I tried to identify which of 11 films with (311) faces has a surface energy matching 2.68 J/m² within 0.08 J/m². For this I ran PET-OMat-S calculations in UPET, one candidate at a time.

The following table shows the mean nearest-neighbour distance of the candidates, as known from earlier calculations.

| candidate | crystal structure | film | mean nearest-neighbour distance (Å) |
|---|---|---|---|
| Mg2Si(311) | antifluorite | 22.9 Å | 2.69 |
| Be2B(311) | antifluorite | 11.0 Å | 1.92 |
| NiAs2(311) | fluorite | 8.8 Å | 2.43 |
| Mo(311) | bcc | 3.8 Å | 2.39 |
| CoSi2(311) | fluorite | 6.4 Å | 2.30 |
| Ni3Si(311) | Cu3Au type | 5.2 Å | 2.33 |
| GaFe3(311) | Cu3Au type | 6.5 Å | 2.46 |
| Co(311) | fcc | 13.8 Å | 2.44 |
| Fe3Pt(311) | Cu3Au type | 4.4 Å | 2.50 |
| Co3Rh(311) | Cu3Au type | 6.5 Å | 2.40 |
| Na2Te(311) | antifluorite | 8.7 Å | 2.95 |

I chose the next candidate based on earlier results for films with (311) faces, where a larger mean nearest-neighbour distance usually comes with a lower surface energy. The search started with Mg2Si(311), whose surface energy turned out to be 1.11 J/m². This was too low, so I chose a crystal with a smaller mean nearest-neighbour distance next: Ni3Si(311), whose mean nearest-neighbour distance is 2.33 Å. It gave 2.26 J/m². A linear estimate from the last two results pointed to a mean nearest-neighbour distance of about 2.20 Å. I picked CoSi2(311), with 2.30 Å, as the closest remaining crystal and obtained 1.87 J/m². The result for CoSi2(311) moved away from the target, against the rule of thumb, so the mean nearest-neighbour distance is clearly not all that matters. I continued the search anyway. To bring the result up, I went to Be2B(311), which has a smaller mean nearest-neighbour distance (1.92 Å). Its result was 2.65 J/m². I took this crystal as the answer, having made four runs.